### Screening films with (111) faces by work function

The aim is to find, among 11 films with (111) faces, a crystal whose work function is 3.1 eV within 0.1 eV. We use r2SCAN in the unnamed plane-wave code and calculate one candidate at a time. Here are the mean nearest-neighbour distances of the candidates, from calculations done before.

| candidate | crystal structure | film | mean nearest-neighbour distance (Å) |
|---|---|---|---|
| W2Mo9(111) | – | 10 Å, W at the surface | 2.58 |
| VIr3(111) | Cu3Au type | 4.4 Å | 2.49 |
| Ac3La(111) | Cu3Au type | 6.3 Å | 3.66 |
| Ti2Ta9(111) | – | 10 Å, Ti at the surface | 2.70 |
| NbCd3(111) | Cu3Au type | 9.8 Å | 2.89 |
| LaPd3(111) | Cu3Au type | 9.8 Å | 2.88 |
| Ag(111) | – | 12 Å, Ag at the surface | 2.87 |
| Al3Sb2(111) | – | 12 Å, Sb at the surface | 2.85 |
| CeAl3(111) | Cu3Au type | 14.9 Å | 2.94 |
| YSn3(111) | Cu3Au type | 13.4 Å | 3.14 |
| Cu3Pt(111) | Cu3Au type | 4.3 Å | 2.55 |

In earlier results for films with (111) faces, a larger mean nearest-neighbour distance usually came with a smaller work function. The search makes use of this.

The first candidate is Al3Sb2(111), and its work function comes out as 4.1 eV.

The result is above the target. Next is YSn3(111), with a larger mean nearest-neighbour distance of 3.14 Å, which gives 3.9 eV.

This is too high, so we go to a crystal with a larger mean nearest-neighbour distance: Ac3La(111), whose mean nearest-neighbour distance is 3.66 Å. It gives 3.1 eV.

The search ends here, since this crystal is the one sought.